### Among crystals of two elements, a crystal with the wanted maximum atomic spin moment

Out of 11 crystals of two elements, we want the one with a maximum atomic spin moment of 2.86 μB within 0.10 μB. The maximum atomic spin moment comes from PBE calculations in CP2K, done candidate by candidate. From earlier calculations we already know the density of states near the Fermi level of every candidate. Here they are:

| candidate | structure | DOS within 0.2 eV of the Fermi level (states/eV per atom) |
|---|---|---|
| Mn2Co3 | Immm | 1.396 |
| MnBi | NiAs type | 0.456 |
| Co3Rh | Cu3Au type | 1.269 |
| Fe3Cu5 | Pmm2 | 0.649 |
| FeB | Pnma | 0.803 |
| MnPd | P4/mmm | 0.398 |
| NiPd | C2/m | 1.479 |
| FeGe | C2/m | 0.663 |
| Ni5B | I4/mmm | 0.963 |
| CoCu | C2/m | 0.943 |
| Cr3Te4 | C2/m | 0.309 |

Earlier results for crystals of two elements show that those with a higher density of states near the Fermi level mostly have a smaller maximum atomic spin moment. We use this to guide the choice among the candidates.

The first candidate is Mn2Co3. Its maximum atomic spin moment comes out as 0.00 μB. Too low. The next candidate is Fe3Cu5, with a lower density of states near the Fermi level of 0.649 states/eV per atom, and it gives 2.83 μB. That meets the target of 2.86 μB within the tolerance, and the search stops here.